## Selection from crystals that contain aluminium by formation energy

To identify which of 15 crystals that contain aluminium has a formation energy of -2.6868 eV/atom, within 0.1000 eV/atom, candidates are calculated singly with LDA in CP2K. Values of mean nearest-neighbour distance for all candidates are available from previous calculations:

```
candidate           structure  mean nearest-neighbour distance (Å)
TiAl2PbO6               I-42m                                1.947
Al2Ge2Se2S3              P3m1                                2.527
AlSbAs2                 P-4m2                                2.525
AlGa4In3N8                 Pm                                1.954
Al2Ga3P5                  R3m                                2.343
AlNi3C                  Pm-3m                                1.998
Al4GaP5                  Imm2                                2.348
ZnAlInO4                  R3m                                1.930
AlGa3In2P6                 Cm                                2.397
AlInO3       cubic perovskite                                1.971
Al4AsP3                  P3m1                                2.365
AlGaO3                     Cm                                1.815
AlInAs2                 P-4m2                                2.491
AlCuI3Br                   Cm                                2.635
Ti3AlC                  Pm-3m                                2.221
```

As a guide, earlier data on crystals that contain aluminium show that the formation energy is mostly higher for those whose mean nearest-neighbour distance is larger.

1. First, Al4GaP5 is calculated. Its formation energy is -0.5947 eV/atom.
2. With the result too high, the search turns to a smaller mean nearest-neighbour distance. AlGaO3, with 1.815 Å, gives -2.7226 eV/atom.

This lies inside the tolerance, which identifies this crystal as the one sought.